Target mean nearest-neighbour distance for Ti2CdPb (Pmmm), varying the biaxial strain in the (001) plane

For Ti2CdPb (Pmmm), the biaxial strain in the (001) plane is varied until the mean nearest-neighbour distance is 2.9193 Å within 0.0010 Å. Each run is a WC calculation in SIESTA 5.4.2. Calculations are available at -1.5, -0.75, 0, +0.75 and +1.5 % and at no other settings.

Run one is at +1.5 % and gives 2.9164 Å. Since the first run was at the end of the range and already came out too low, the search can move in one direction only. 0 % gives 2.9331 Å.

The results at 0 % and +1.5 % bracket the target. A run at +0.75 %, in between, gives 2.9236 Å. The target of 2.9193 Å is bracketed by +0.75 % and +1.5 %, adjacent settings whose results both fall outside the tolerance. The nearer one is +1.5 % (2.9164 Å). By straight-line interpolation the target would be reached at about +1.20 %.